## Finding a target band gap among crystals that contain strontium

Which of 15 crystals that contain strontium has a band gap of 1.89 eV, within 0.20 eV? The band gap is calculated with PBE in CP2K 2026.2, one candidate at a time. Earlier calculations give the following values of formation energy for the candidates.

```
candidate     structure  formation energy (eV/atom)
SrCaHf2O6        P4/mmm                      -3.356
BaSrZrSnO6         Pmm2                      -2.683
Sr2HfTiO6          P4mm                      -3.286
Sr3Hf3Al16         C2/m                      -0.164
SrTa2PbO6        P4/mmm                      -2.523
SrZrNi4Si4         P4mm                      -0.631
Sr3Ti2SnO9         Cmmm                      -2.774
Sr7CaTi8O24       Pm-3m                      -3.147
CsSrCl3              P1                      -2.323
Sr3HfSn2O9       P4/mmm                      -2.502
SrSnO2              R3m                      -1.819
BaSrPt2P2         P-3m1                      -1.063
BaSrZr2Te6        P-6m2                      -1.152
BaSrCuTeO2         P4mm                      -1.702
Ba2SrZrSn2O9       P3m1                      -2.478
```

The choice is guided by a trend seen earlier for crystals that contain strontium. Those with a higher formation energy mostly show a smaller band gap.

1. The first candidate is SrCaHf2O6, with a band gap of 3.76 eV.
2. Above the target. Next is CsSrCl3, with a formation energy of -2.323 eV/atom, which is higher. The calculation gives 4.98 eV.
3. For CsSrCl3 the value went the wrong way. This shows that formation energy is only a rough guide, and the search continues. Since the value lies above the target, we take Sr3Hf3Al16, whose formation energy is higher at -0.164 eV/atom. Its result is 0.00 eV.
4. A linear estimate through the last two points gives a formation energy of about -0.983 eV/atom. The remaining crystal closest to that is BaSrPt2P2, at -1.063 eV/atom. It comes out at 0.00 eV.
5. That is below the target, so the next candidate has a lower formation energy: SrSnO2, at -1.819 eV/atom. It gives 1.90 eV.

That matches the target 1.89 eV within the tolerance, and the search ends after five runs.